Calculations with PBE in Quantum ESPRESSO 7.5 are used to establish the share of As replaced by Sb that gives Ga4As3P (P-43m) a volume per atom of 25.992 Å³, to within 0.200 Å³. No settings other than 0, 33.3, 66.7 and 100 % are available for runs.

The first run, at 100 %, gives 27.377 Å³. The first run was made at an extreme of the available settings, and the value obtained was too high. Only the settings on one side therefore remain, and 66.7 % is taken next. It gives 25.915 Å³. The tolerance is met, and no further runs are needed. In all, two runs were made. From interpolation between the runs, about 68.5 % is estimated for exactly 25.992 Å³.